**Finding the biaxial strain in the (001) plane at which ScAlN2 (P4/mmm) reached a chosen strain normal to the plane**

Our goal was a strain normal to the plane of 1.714 %, within 0.200 %, for ScAlN2 (P4/mmm). The question was which biaxial strain in the (001) plane gave this, and we found out by calculation with PBEsol in GPAW 26.7.0. We could only run calculations at -2.4, -1.2, +1.2 and +2.4 %, so we limited the search to these settings.

The first run, at +1.2 %, gave -0.748 %. We were too low at this stage. Since a crystal that is stretched in a plane usually gets thinner across it, we moved to -1.2 %, on the side that should correct this. That run gave 0.788 %. Using a linear estimate from the last two runs, we expected the target at about -2.6 %. The run at -2.4 %, the nearest available setting, gave 1.619 %. This met the target of 1.714 % within the tolerance, so we stopped.